The aim is to locate the biaxial strain in the (0001) plane for which the density of AlGa2InSb4 (R3m) comes to 5.510 g/cm³ within 0.020 g/cm³, using PBEsol in VASP. The choice is restricted to -3, -1.5, 0, +1.5 and +3 %, since those are the only settings at which runs can be made.

Starting at 0 %, the calculation yields 5.274 g/cm³.

At this point the result is too low. We know that stretching a crystal usually lowers its density, so the search moves to -1.5 %, and that run gives 5.391 g/cm³.

Drawing a straight line through the two most recent points puts the target near -3.0 %, so the next run is at -3 %, the closest setting available, and it yields 5.512 g/cm³.

This is close enough to the target of 5.510 g/cm³, and the search ends after three runs.